Identifying a crystal with a specified volume per atom among crystals that contain rubidium

The question is which of 13 crystals that contain rubidium has a volume per atom within 1.000 Å³ of 24.066 Å³. PET-MAD-S 1.6 calculations in UPET 0.3.1 are done for one candidate at a time. Each candidate is listed below with its known mean atomic mass.

```
candidate,structure,mean atomic mass (u)
RbI,rock salt,106.2
RbKSr2Cl6,Cmmm,51.3
Rb2LiRhF6,P-3m1,39.5
Cs2Rb2BrCl3,P4mm,77.9
Rb2Pb2H5Br,P4/mmm,67.0
RbF,rock salt,52.2
CsRb3Ba4I12,Pm,123.1
Cs3RbF4,Cmmm,70.0
Rb2IBr,P4/mmm,94.4
Cs2RbBiF6,Fm-3m,67.4
RbMgF3,cubic perovskite,33.4
CsRbAgBiF6,F-43m,64.9
Cs2RbYF6,Fm-3m,55.4
```

Earlier results for crystals that contain rubidium show that those with a higher mean atomic mass mostly have a larger volume per atom. This was used to guide the choice.

The search begins with Cs3RbF4, which gives 25.996 Å³.

The value is above the target, and CsRbAgBiF6, with a lower mean atomic mass of 64.9 u, is tried next. It gives 20.165 Å³.

Too low a value calls for a higher mean atomic mass. The next candidate, Cs2RbBiF6 with 67.4 u, gives 23.554 Å³.

This crystal is therefore the one that was looked for.